### Log: screening crystals of space group R3m that contain nitrogen by minimum optical phonon frequency

I want to find which of 9 crystals of space group R3m that contain nitrogen has a minimum optical phonon frequency of 315 cm⁻¹, within 8 cm⁻¹. I calculate the minimum optical phonon frequency for one candidate at a time with r2SCAN in VASP. The volume per atom for every candidate is known from previous runs. Here they are:

```
candidate  volume per atom (Å³)
ScInN2                   15.068
AlBN2                     8.203
InBN2                    10.591
AlInSbN                  21.651
MgSiN2                   10.796
AlBPN                    11.459
GaBN2                     8.640
ScBN2                    10.051
Al2PN                    14.976
```

Previous results for crystals of space group R3m that contain nitrogen link a larger volume per atom with a lower minimum optical phonon frequency in most cases, and I choose the next candidate with that in mind. For GaBN2, the first candidate, the result is 271 cm⁻¹. Too low. I moved to AlBN2, whose volume per atom is smaller (8.203 Å³), and got 319 cm⁻¹. Close enough to 315 cm⁻¹. This is the one.